**Tuning the minimum direct gap of Hf3GeO8 (Cmmm) by pressure**

The aim was to find the pressure that brings the minimum direct gap of Hf3GeO8 (Cmmm) to 1.49 eV, within 0.01 eV. I calculated it with PBEsol in VASP. Only the settings 0, 3, 6, 9 and 12 GPa are open to calculation here.

My first run was at 0 GPa, and the result is 1.39 eV.

At the extreme setting used first, the result was too low. I therefore turned to the remaining side and ran 3 GPa, which gives 1.42 eV.

Drawing a straight line through the last two points puts the target at about 10.0 GPa. At 9 GPa, the closest available setting, the result is 1.47 eV.

Taking the last two runs and joining them by a straight line gives about 11.4 GPa for the target. Running 12 GPa, the closest available, gives 1.49 eV.

I accepted this value, since it lies within the tolerance, and made no further runs.

All runs are collected in the following table in the order in which they were carried out.

| pressure (GPa) | minimum direct gap (eV) |
|---|---|
| 0 | 1.39 |
| 3 | 1.42 |
| 9 | 1.47 |
| 12 | 1.49 |